Among 12 crystals of space group C2, we look for a band gap of 1.037 eV, allowing 0.200 eV. Candidates are calculated one after another with PBE in SIESTA 5.4.2. All structures had been relaxed with PBEsol before these calculations. The candidates and their known mean atomic mass are as follows.

```
candidate,mean atomic mass (u)
ScInSi2O7,30
CO2,15
LaLuSi2O7,44
Ta2Nb2AsP3,89
ZrNiSi2Ge2,59
ZrTiN2,42
FeNi2Pd2Pt,97
ScGaSi2O7,26
Al2Ga2SbAs3,67
ScAlSi2O7,22
LaScSi2O7,32
TiVSi3Ge,43
```

We are guided by a trend from earlier results for crystals of space group C2: a higher mean atomic mass mostly comes with a smaller band gap.

Our first calculation, for FeNi2Pd2Pt, yields 0.000 eV.

The value is too low, and Ta2Nb2AsP3, having a lower mean atomic mass of 89 u, is therefore examined. It gives 0.000 eV.

Since the value falls short, we try Al2Ga2SbAs3, whose mean atomic mass is lower at 67 u. It gives 0.935 eV.

This crystal is the one we were looking for, and the search ends here after three runs.